**Looking among crystals that contain zinc for one with the wanted longitudinal speed of sound**

Using MACE-MPA-0 in MACE, the longitudinal speed of sound of 15 crystals that contain zinc is calculated one at a time until one comes to 6.75 km/s, within 0.10 km/s.

Here is the mean nearest-neighbour distance of each candidate, as known from earlier calculations:

```
candidate,mean nearest-neighbour distance (Å)
ZnS (wurtzite),2.3607
ZnCdNiO3 (Imm2),2.0411
MgZnCd2O4 (P-4m2),2.0642
LiZn2O3 (C2/c),2.0820
Zn2PdPtO4 (R-3m),1.9817
MgZnSiO4 (I2_12_12_1),1.7512
Zn7CdO8 (Amm2),2.0144
MnZnSeS (Cm),2.4058
Zn3CdSe2S2 (R3m),2.4237
Zn3CdO4 (P-43m),2.0396
ScZn2Al3O8 (R-3m),1.9588
Zn3HgTe2S2 (P3m1),2.5048
ZnPt5Si (P4/mmm),2.5475
ZnBi2O6 (Pmn2_1),2.1163
TiZn2GeO6 (R3),1.9230
```

What helps here is that, for crystals that contain zinc, earlier results show a larger mean nearest-neighbour distance mostly going with a lower longitudinal speed of sound. I picked candidates on that basis.

The first candidate was Zn7CdO8, with a longitudinal speed of sound of 5.48 km/s.

The value is too low, so the next choice was MgZnSiO4, whose mean nearest-neighbour distance is smaller at 1.7512 Å. It came out at 6.80 km/s.

That matches the target of 6.75 km/s within the tolerance, so this is the crystal I was looking for. It took two runs to find it.